The question is at which biaxial strain in its plane the mean nearest-neighbour distance of In2SeS (single layer) reaches 2.6210 Å, within 0.0010 Å. It is answered by calculations with CHGNet 0.3.0 in the chgnet package. At settings other than -1.5, 0, +1.5 and +3 %, no runs could be done.

The first run, at +1.5 %, gives 2.6143 Å. The current result is too low, and stretching a crystal usually moves its atoms apart. This fixes the side on which the next setting is chosen. At +3 % the calculation gives 2.6204 Å. The deviation from the target is now within the tolerance, and the search is concluded.